## Finding the pressure that gives Y2InN3 (P-3m1) the wanted mean nearest-neighbour distance

This search concerns Y2InN3 (P-3m1). We want the pressure at which its mean nearest-neighbour distance is 2.3250 Å, within 0.0030 Å. All runs use PBEsol in the unnamed plane-wave code. The available settings are 0, 5, 10 and 15 GPa. No other values can be used.

We start at 0 GPa. The result is 2.3839 Å. With 10 GPa we get 2.3423 Å. We chose this setting because the last value was too high and pressure usually brings the atoms closer together. From the last two runs, a straight line points to about 14.2 GPa. We use 15 GPa, the nearest available setting. The result is 2.3247 Å. The result is within the tolerance. The search is done.